We have 11 crystals of space group Pc that contain oxygen and want one whose lattice parameter a is 5.318 Å, give or take 0.010 Å. The lattice parameter a is calculated with SIESTA 5.4.2 at the PBE level, one crystal at a time. The table below lists the mean atomic mass of each candidate, which is already known.

| candidate | mean atomic mass (u) |
|---|---|
| ReMoN2O2 | 57.0 |
| HfVO4 | 48.9 |
| HfNbO4 | 55.9 |
| Na2MgSiO4 | 20.3 |
| Na2ZnSiO4 | 25.4 |
| TiWO4 | 49.3 |
| HfMoO4 | 56.4 |
| ZrHfO4 | 55.6 |
| ZrNbO4 | 41.4 |
| HfWO4 | 71.1 |
| NbVO4 | 34.6 |

Earlier results for crystals of space group Pc that contain oxygen show that those with a higher mean atomic mass mostly have a smaller lattice parameter a. We use this to guide our choice.

Our first calculation is for HfWO4, and it gives 5.073 Å. Too low. Following the rule of thumb, we move to a lower mean atomic mass and try ZrHfO4 (55.6 u), which gives 5.090 Å. That falls short of the target, so we choose a candidate with a lower mean atomic mass, namely ZrNbO4 at 41.4 u. The calculation gives 5.132 Å. The result is below the target, so the next candidate should have a lower mean atomic mass. We choose Na2ZnSiO4, with 25.4 u, and get 5.312 Å. That is close enough to the target of 5.318 Å, so the search ends with this crystal.